Searching crystals of three elements for a chosen band gap

Which of 12 crystals of three elements has a band gap of 1.6 eV, within 0.1 eV? We calculate the band gap one candidate at a time with r2SCAN+rVV10 in VASP 6.6.1. The structures come from a prior relaxation with PBEsol.

We start from the known mean atomic mass of all candidates:

| candidate | structure | mean atomic mass (u) |
|---|---|---|
| Rb2Ni3S4 | Fmmm | 52.81 |
| Ni2BrN | P3m1 | 52.82 |
| TaNbC2 | P321 | 74.47 |
| CoPd3Si8 | Pmmm | 50.24 |
| HfTiO4 | P-4m2 | 48.39 |
| KAg3Se2 | C2/m | 86.77 |
| HfSnO4 | P4/mmm | 60.20 |
| ScTaO4 | I-4m2 | 48.32 |
| Co4NiRu5 | P4/mmm | 79.98 |
| ZnCdTe2 | P3m1 | 108.25 |
| ScInN2 | P3m1 | 46.95 |
| AuPdSn | I4/mmm | 140.70 |

Earlier results on crystals of three elements guide the search. In that group, crystals whose mean atomic mass is higher mostly have a smaller band gap.

Rb2Ni3S4 comes first. Its band gap is 1.0 eV. Too low, so we turn to a lower mean atomic mass and pick ScInN2 (46.95 u). The result is 1.6 eV. With this the target 1.6 eV is reached, and this crystal is our answer. The search uses two runs.